### A search among crystals that contain oxygen for a chosen effective electron mass

We looked for a crystal with an effective electron mass of 0.48 mₑ, within 0.03 mₑ, among 14 crystals that contain oxygen. Each candidate was calculated in turn with PBE in Quantum ESPRESSO. Earlier calculations had already given the minimum direct gap for every candidate. These values are collected below.

```
candidate            minimum direct gap (eV)
La5ScO9 (P3m1)                          3.33
SrTiO3 (R3m)                            2.71
La2LuAlO6 (Cm)                          3.40
La4Se3S2O2 (Amm2)                       0.97
SrLi2Ta2O7 (I4/mmm)                     2.67
MgZn4O5 (I-4m2)                         1.05
Ca4ZnO5 (I4/mmm)                        2.69
Zr4HfO10 (R-3m)                         3.72
CsLaNb2O7 (P4/mmm)                      1.90
BaCaZr2O6 (P4/mmm)                      3.55
NbAlO4 (Cmmm)                           1.47
AlInO3 (R-3)                            2.63
Na6IBrO2 (P4/mmm)                       1.91
MgZn6O7 (Cm)                            0.95
```

Earlier results for crystals that contain oxygen had shown that those with a larger minimum direct gap mostly had a larger effective electron mass, and this guided the choice.

1. The search began with Zr4HfO10, which gave 0.90 mₑ.
2. Too high a value led to SrTiO3, whose minimum direct gap of 2.71 eV was smaller. The calculation gave 0.81 mₑ.
3. This was too high, so a crystal with a smaller minimum direct gap was taken next: Na6IBrO2, whose minimum direct gap was 1.91 eV. It gave 0.29 mₑ.
4. The value lay below the target. The next candidate therefore had a larger minimum direct gap: AlInO3, with 2.63 eV, which gave 0.26 mₑ.
5. With AlInO3, the search moved away from the target, contrary to the rule of thumb. The minimum direct gap clearly did not account for everything, and the search continued. Since the result was too low, the search moved to Ca4ZnO5, a crystal with a larger minimum direct gap of 2.69 eV. Its value was 0.47 mₑ.

With this, the crystal in question had been found, and the search concluded.